We search 13 crystals of space group P6/mmm for one with a density of 1.5 g/cm³ within 0.3 g/cm³, calculating the density with PBE in the unnamed code for one candidate at a time. Each candidate's mean atomic mass, known in advance, appears in the table below.

```
candidate	mean atomic mass (u)
Na3H	17
Sr3CuH2	55
AsTe2	110
Sc5SbSe2	63
PtH2	66
La2Zr2O	95
Ba2Hf2O	130
LuPdO2	78
Ta2PbO3	103
ZnCl4	41
Ca3Bi	82
K5AgS3	44
TaAu2Mo2	153
```

Among crystals of space group P6/mmm, a higher mean atomic mass mostly goes with a higher density in earlier results. We use this trend to choose the next candidate. For LuPdO2, the first candidate, we obtain a density of 7.8 g/cm³. To bring the value down, we select ZnCl4, whose mean atomic mass of 41 u is lower, and obtain 1.4 g/cm³. This crystal meets the requirement, and no further candidates need checking.